**Finding the biaxial strain in the (001) plane that gives NiOs3Sb3As5 (Pm) a chosen density**

The task is to find the biaxial strain in the (001) plane at which NiOs3Sb3As5 (Pm) has a density of 10.42 g/cm³. A deviation of 0.02 g/cm³ is allowed. Each run uses PBE in the unnamed plane-wave code. The calculations can be done only at -3, -2, -1 and 0 %.

We start at 0 %. The result is 9.96 g/cm³. The last result was too low. The next step follows from the fact that stretching a crystal usually lowers its density. We therefore try -1 %. The run gives 10.11 g/cm³. Draw a straight line through the last two results. It meets the target near -3.1 %. The closest setting we can use is -3 %, which gives 10.43 g/cm³. This value is close enough to the target. No further runs are needed.